## Finding the shear strain between [0001] and [11-20] at which SiS2 (CdI2 type) reaches a target minimum direct gap

At which shear strain between [0001] and [11-20] does the minimum direct gap of SiS2 (CdI2 type) reach 1.88 eV, within 0.01 eV? We answer this with rev-vdW-DF2 calculations in Quantum ESPRESSO. The available settings are 0, +2.25, +4.5 and +6.75 %. Runs at any other setting are not possible.

The first setting is +2.25 %. It gives 1.91 eV.

We are above the target. To find the direction, we also run at +6.75 %. This gives 1.85 eV.

A straight line through the last two runs reaches the target at about +4.5 %. The nearest available setting is +4.5 %. It gives 1.88 eV.

It is within the tolerance. So three runs were enough to reach the target.

The next table gives every run from this text, from first to last.

```json
[
  {"strain (%)": 2.25, "minimum direct gap (eV)": 1.91},
  {"strain (%)": 6.75, "minimum direct gap (eV)": 1.85},
  {"strain (%)": 4.5, "minimum direct gap (eV)": 1.88}
]
```